Finding the biaxial strain in the (001) plane at which PbSe (rock salt) has the desired volume per atom

This search concerns PbSe (rock salt): which biaxial strain in the (001) plane brings its volume per atom to 28.212 Å³, within 0.100 Å³? Each run is a calculation with revTPSS in VASP. Only the settings -2, -1, 0, +1 and +2 % are available for runs.

A first run is made at 0 %. It gives 29.003 Å³. As stretching a crystal usually gives it more volume, and the present result is too high, the setting -2 % lies on the appropriate side. Its run gives 27.945 Å³.

The target lies between the results at -2 % and 0 %, so the next run is at -1 %, between the two. It gives 28.471 Å³. No setting meets the tolerance. The target of 28.212 Å³ lies between the results for -2 % and -1 %, which are neighbouring settings, but neither result is close enough. The closer of the two is -1 %, with 28.471 Å³. A straight line between the two results reaches the target at about -1.5 %.